Which of 14 crystals that contain oxygen has a volume per atom of 28.5 Å³, within 0.6 Å³? I calculate the volume per atom with PBE in VASP, one candidate at a time. For every candidate, the mean atomic mass is known in advance and given below.

| candidate | mean atomic mass (u) |
|---|---|
| Lu4ZrO (F-43m) | 134.5 |
| Pb4O (P4/mmm) | 169.0 |
| LiTaO2 (P4/nmm) | 55.0 |
| Tl3BiO4 (Pm-3m) | 110.8 |
| LaY3O6 (P3m1) | 50.2 |
| HfSiO4 (I4mm) | 45.1 |
| MgCd2SO2 (P4/mmm) | 52.2 |
| Sc2HfO2 (P-3m1) | 60.1 |
| Ho2O (P4_2/mnm) | 115.3 |
| Ga2GeO5 (Cmcm) | 36.5 |
| Zn4O (P-3m1) | 55.5 |
| K3TaO3 (P4mm) | 49.5 |
| Al6O (P1) | 25.4 |
| Sc2Ta3O (P-4m2) | 108.1 |

I choose the next candidate using a trend seen earlier for crystals that contain oxygen: where the mean atomic mass is higher, the volume per atom is mostly larger as well.

1. The first candidate is K3TaO3, with a volume per atom of 24.7 Å³.
2. The result is below the target. Next is Sc2HfO2, with a higher mean atomic mass of 60.1 u, which gives 14.2 Å³.
3. The result for Sc2HfO2 moved away from the target, against the rule of thumb, so the mean atomic mass is not all that counts. I continue the search. Since the result was too low, the next candidate was chosen with a higher mean atomic mass. This was Pb4O (169.0 u), which gave 28.1 Å³.

With this crystal the search is complete after three runs.